BaCl2 (P-62m) and the strain along [0001] under uniaxial stress needed for a target mean nearest-neighbour distance

At which strain along [0001] under uniaxial stress does the mean nearest-neighbour distance of BaCl2 (P-62m) reach 3.1278 Å, within 0.0005 Å? Calculations with PBEsol in VASP answer this. We can compute the crystal only at -3, -2, -1 and 0 %.

At 0 %, the calculation returns 3.1244 Å. The search starts at an extreme setting, and the value there is too low. That leaves only one direction to go. Setting -1 % comes next and yields 3.1277 Å. This result lies close enough to the target of 3.1278 Å, and the search ends after two runs.